### The density of MgSn5O6 (P4mm) as a function of biaxial strain in the (001) plane

We look for the biaxial strain in the (001) plane that brings the density of MgSn5O6 (P4mm) to 5.65 g/cm³, to within 0.01 g/cm³, calculating with PBE+D3(BJ) in VASP. Calculations were possible only at -1.5, -0.75, 0, +0.75 and +1.5 %.

At 0 %, the first calculation gives 5.69 g/cm³.

The value so far is too high. Since stretching a crystal usually lowers its density, the next setting should lie on the side that corrects this, so we try +1.5 %, which gives 5.62 g/cm³.

A straight line through the last two runs reaches the target at about +0.86 %. The nearest available setting is +0.75 %, which gives 5.65 g/cm³.

That is close enough to the target of 5.65 g/cm³, and the search stops after three runs.